Tuning the transverse strain of ZnCdTeSe (Pmm2) by strain along [010] under uniaxial stress

We seek the strain along [010] under uniaxial stress for which the transverse strain of ZnCdTeSe (Pmm2) equals 0.6 % within 0.1 %. The calculations are done with Stillinger-Weber using LAMMPS. Runs were possible only at the settings -2, -1, +1 and +2 %.

At +2 %, the calculation yields −0.6 %.

The result so far is too low. It is known that a crystal that is stretched in one direction usually shrinks across it. The next run therefore uses +1 %. It gives −0.3 %.

A linear estimate from the last two points puts the target near −2.0 %. We run at −2 %, the closest setting available. The result is 0.6 %.

The tolerance is met, and the search stops after three runs.